Tuning the band gap of InAlN2 (R-3m) through the strain along [0001] under uniaxial stress

To find the strain along [0001] under uniaxial stress at which InAlN2 (R-3m) attains a band gap of 3.21 eV, within 0.01 eV, we performed a series of HSE06@PBE calculations with GPAW. The geometries underlying these results were relaxed with LDA in a preceding step. Since runs are possible only at 0, +0.75, +1.5 and +2.25 %, the answer is restricted to these values.

Starting at 0 %, we obtain 3.26 eV. With the first run at the edge of the range giving too high a value, the search could continue in one direction only, and the run at +1.5 % then gave 3.11 eV. From a linear estimate through the previous two runs, the target should lie at about +0.50 %. The closest setting that can be used is +0.75 %, and it gives 3.21 eV. This value lies within the tolerance, so the search was complete after three runs.